The task is to find the pressure at which AlTlAs2 (P4/mmm) has a density of 7.15 g/cm³, within 0.04 g/cm³. The runs use PET-MAD-S 1.6 in UPET. Runs can be made only at 0, 1.5, 3 and 4.5 GPa. Settings in between cannot be run.

The search begins at 0 GPa, with a result of 7.04 g/cm³. Because pressure raises the density and the current value is too low, the next setting to try is 1.5 GPa. This yields 7.25 g/cm³. The target of 7.15 g/cm³ sits between two neighbouring settings, 0 GPa and 1.5 GPa. Neither result is within the tolerance. The best available choice is 1.5 GPa, which gives 7.25 g/cm³. A linear estimate places the target at about 0.8 GPa.